The search covers 10 films with (10-11) faces and looks for an ionisation energy of 4.43 eV within 0.10 eV. Each candidate is calculated in turn with PBEsol in VASP.

Earlier calculations give the band gap of each candidate:

| candidate | crystal structure | film | band gap (eV) |
|---|---|---|---|
| Ga2O3(10-11) | R-3c | 4.1 Å | 2.29 |
| CoAs2O6(10-11) | P-31m | 12.1 Å | 0.29 |
| CaZn2P2(10-11) | P-3m1 | 9.2 Å | 0.94 |
| SiGe3(10-11) | R-3m | 6.8 Å, H-capped | 1.19 |
| TiO2(10-11) | P3_121 | 3.9 Å | 2.67 |
| Al2O3(10-11) | R-3c | 7.9 Å | 3.73 |
| Lu2O3(10-11) | P-3m1 | 8.1 Å | 3.36 |
| Ti2O3(10-11) | R-3c | 4.2 Å | 0.28 |
| Li2ZrN2(10-11) | P-3m1 | 10.0 Å | 1.23 |
| SrZn2Sb2(10-11) | P-3m1 | 13.8 Å | 0.23 |

Within films with (10-11) faces, candidates with a larger band gap have mostly shown a higher ionisation energy in earlier results, which directs the selection.

1. First, Al2O3(10-11) is calculated. Its ionisation energy is 7.33 eV.
2. To lower the result, Li2ZrN2(10-11) is tried, with a smaller band gap of 1.23 eV. It gives 3.53 eV.
3. Since the value is too low, the next candidate is Ga2O3(10-11), whose band gap is larger (2.29 eV). Result: 7.06 eV.

The search ended without a match. Based on the results so far and the search rule, the wanted crystal should have a band gap between 1.23 eV and 2.29 eV, but no untried candidate falls in that range. The closest result was that of Li2ZrN2(10-11), at 3.53 eV.